Which of 13 crystals that contain scandium gives a density of 5.0 g/cm³? We accept results within 0.1 g/cm³. Calculations use rev-vdW-DF2 in VASP 6.6.1, one candidate at a time. Known values of mean atomic mass for the candidates:

| candidate | structure | mean atomic mass (u) |
|---|---|---|
| Sc2TeSe2 | R3m | 75.1 |
| ScB3N4 | Pm | 16.7 |
| ScGe2BiS5 | R3m | 62.2 |
| ScN | rock salt | 29.5 |
| ScGe2AsO5 | P3m1 | 38.3 |
| LaScO3 | cubic perovskite | 46.4 |
| ScGe2BiO5 | P3m1 | 53.2 |
| Sc2GeSb2Se7 | P-3m1 | 79.9 |
| Mg2Sc2Te2S3 | P-3m1 | 54.4 |
| ScGe2BiS5 | P3m1 | 62.2 |
| ScFeO3 | P4mm | 29.8 |
| ScTlSe2 | R-3m | 101.8 |
| ScGe2SbO5 | P3m1 | 43.6 |

Earlier results for crystals that contain scandium show a trend. Those with a higher mean atomic mass mostly have a higher density. We use this to guide the choice. For LaScO3, the first candidate, we get 5.8 g/cm³. Since the value is too high, we look for a lower mean atomic mass. ScN has 29.5 u. It gives 4.3 g/cm³. A straight line through the last two results puts the target at a mean atomic mass of about 37.4 u. Of the remaining candidates, ScGe2AsO5 comes nearest (38.3 u). It gives 4.4 g/cm³. The result is below the target. The next candidate should have a higher mean atomic mass. We take ScGe2SbO5, whose mean atomic mass is 43.6 u, and get 4.9 g/cm³. This crystal matches the target within the tolerance. The search is done.